The maximum zone-centre phonon frequency without LO shift as a search criterion across crystals that contain titanium

We search 14 crystals that contain titanium for a maximum zone-centre phonon frequency without LO shift of 597.9 cm⁻¹. The tolerance is 20.0 cm⁻¹. Candidates are calculated one after the other with SevenNet-l3i5 in SevenNet.

We already know the mean atomic mass of all candidates. The table shows it.

| candidate | mean atomic mass (u) |
|---|---|
| TiNb3Ru5W (Pm) | 101.58 |
| ZrTi2Pb3O9 (P4/mmm) | 63.50 |
| Zr4Ti4Ag3Hg (I4mm) | 90.05 |
| TiSe (NiAs type) | 63.42 |
| Ti4AlW2Sn (R-3m) | 88.11 |
| TiTaW (Imma) | 137.55 |
| TiPt (CsCl type) | 121.47 |
| TiCo4Mo (F-43m) | 63.26 |
| Zr2TiWSi4 (Pm) | 65.81 |
| HfTi2TaO8 (P-4m2) | 48.60 |
| Lu2TiAlO6 (Fm-3m) | 52.08 |
| ZrTiSi2 (Pmn2_1) | 48.82 |
| TiSn3Se4S4 (C2/m) | 70.68 |
| La2TiNiO6 (P4/mmm) | 48.04 |

The choice follows a trend from earlier results for crystals that contain titanium: where the mean atomic mass is higher, the maximum zone-centre phonon frequency without LO shift is mostly lower.

A first calculation, for Lu2TiAlO6, gives 922.0 cm⁻¹. Since the value is too high, we try Zr4Ti4Ag3Hg. Its mean atomic mass of 90.05 u is higher. The result is 219.9 cm⁻¹. Linear estimate: a mean atomic mass of about 69.61 u. Nearest remaining candidate: TiSn3Se4S4, at 70.68 u. Result: 287.4 cm⁻¹. Below the target, the search moves to a lower mean atomic mass and takes TiCo4Mo (63.26 u). This gives 392.8 cm⁻¹. The search found no matching crystal. Judging by the results and the guiding rule, the wanted mean atomic mass lies between 52.08 u and 63.26 u. The untried candidates all fall outside these limits. Of the computed crystals, TiCo4Mo came nearest, at 392.8 cm⁻¹.